We ask at which biaxial strain in its plane the band gap of PtSnS4 (single layer) reaches 1.314 eV, within 0.006 eV. PW91 calculations in GPAW 26.7.0 answer this. Before these calculations, all structures had been relaxed with PBE. Calculations are available only at -1, 0, +1 and +2 %.

Run one uses 0 % and gives 1.240 eV. The result is too low. To find the direction, we run at -1 % and obtain 1.195 eV. Drawing a straight line through the last two results points to about +1.6 %. At the nearest setting, +2 %, the result is 1.318 eV. This value is close enough to 1.314 eV. The search is complete after three runs.